Finding the pressure that gives Sc4AlN5 (I4/mmm) a target density

Find the pressure for which the density of Sc4AlN5 (I4/mmm) is 4.177 g/cm³, to within 0.010 g/cm³. The density comes from CHGNet 0.3.0 calculations in the chgnet package. The available settings are 0, 2.5, 5, 7.5 and 10 GPa. There are no runs at any other setting.

Starting point: 2.5 GPa, which gives 4.247 g/cm³. We know that pressure raises the density. With the current value too high, that points to 0 GPa, and the run there gives 4.184 g/cm³. That is within the tolerance, so the search stops here.